## Band gap of Si3N4 (P6_3/m) as a function of pressure

The aim is to find the pressure at which the band gap of Si3N4 (P6_3/m) reaches 4.264 eV, within 0.005 eV. This is determined from PBEsol calculations in the unnamed code. The available settings are limited to 0, 3, 6 and 9 GPa.

The search begins at 0 GPa, which gives 4.187 eV.

Starting from an extreme setting gave a value that is too low. That leaves settings on one side only, and the next run, with 6 GPa, gives 4.263 eV. With this result the target of 4.264 eV is met within the tolerance, after two runs in total.